# Screening elemental crystals by density of states near the Fermi level

Using optB88-vdW in Quantum ESPRESSO 7.5, I calculate the density of states near the Fermi level of one candidate at a time until one of 8 elemental crystals reaches 1.01 states/eV per atom, within 0.04 states/eV per atom.

I start from the volume per atom of each candidate, known from earlier calculations:

```
candidate  structure  volume per atom (Å³)
Ir               fcc                14.583
Ag               fcc                17.703
Rh               fcc                14.099
Au               fcc                17.942
Re               hcp                14.950
Pd          P6_3/mmc                15.303
Al          P6_3/mmc                17.160
Ag          P6_3/mmc                17.487
```

For elemental crystals, earlier results suggest that the density of states near the Fermi level is mostly lower where the volume per atom is larger. I let this guide the search. I begin the search with Rh and obtain a density of states near the Fermi level of 1.37 states/eV per atom. The result lies above the target. Next I take Ir, with a larger volume per atom of 14.583 Å³, and obtain 0.99 states/eV per atom. With this crystal I have found the one with 1.01 states/eV per atom, after two runs in all.